## Searching crystals that contain germanium for a target minimum direct gap

Using SIESTA 5.4.2 with vdW-DF-cx, we calculate the minimum direct gap of 14 crystals that contain germanium one at a time, until one reaches 2.430 eV within 0.200 eV. Before these calculations, the crystal structures were relaxed with PBE.

The table below lists the mean atomic mass of each candidate, which is already known.

```json
[
  {"candidate": "Si2GeN4", "structure": "Pm", "mean atomic mass (u)": 26.4},
  {"candidate": "GeSnO4", "structure": "Cmmm", "mean atomic mass (u)": 42.6},
  {"candidate": "Ge5SnN8", "structure": "F-43m", "mean atomic mass (u)": 42.4},
  {"candidate": "Zr3Ge3N8", "structure": "R-3m", "mean atomic mass (u)": 43.1},
  {"candidate": "CsRbGe2Br6", "structure": "P4/mmm", "mean atomic mass (u)": 84.3},
  {"candidate": "Si2GeSnO8", "structure": "Pmmm", "mean atomic mass (u)": 31.3},
  {"candidate": "HfGe3O8", "structure": "Immm", "mean atomic mass (u)": 43.7},
  {"candidate": "Si2Ge", "structure": "C2/m", "mean atomic mass (u)": 42.9},
  {"candidate": "In2Ge2O7", "structure": "C2/m", "mean atomic mass (u)": 44.3},
  {"candidate": "GeSn2Te3", "structure": "P-3m1", "mean atomic mass (u)": 115.5},
  {"candidate": "SiGeO4", "structure": "P2_1/c", "mean atomic mass (u)": 27.5},
  {"candidate": "Ru4Si3Ge", "structure": "R3", "mean atomic mass (u)": 70.1},
  {"candidate": "Y2SiGeO7", "structure": "Cm", "mean atomic mass (u)": 35.5},
  {"candidate": "SiGeO4", "structure": "C2", "mean atomic mass (u)": 27.5}
]
```

For crystals that contain germanium, earlier results mostly pair a higher mean atomic mass with a smaller minimum direct gap. Candidates are picked with this in mind.

For In2Ge2O7, the first candidate, the result is 1.611 eV.

Too low. Moving to a lower mean atomic mass, we try Si2GeSnO8 (31.3 u) and get 1.787 eV.

The value lies below the target. Next is SiGeO4 (P2_1/c), whose mean atomic mass of 27.5 u is lower, and it gives 2.493 eV.

The search is therefore over: this crystal meets 2.430 eV.